**The density of Si4Ge11Sn (Pm) as a function of biaxial strain in the (010) plane**

The aim was to find the biaxial strain in the (010) plane at which the density of Si4Ge11Sn (Pm) came to 4.49 g/cm³, within 0.01 g/cm³. The runs used GFN1-xTB in tblite. Only a fixed set of settings was available for the simulations: -1, 0, +1 and +2 %.

A first calculation at 0 % yielded 4.44 g/cm³. The value so far was too low. Since stretching a crystal usually lowers its density, the next run used -1 %, which gave 4.49 g/cm³. This result fell within the tolerance, so no further runs were needed. In all, the search took two runs.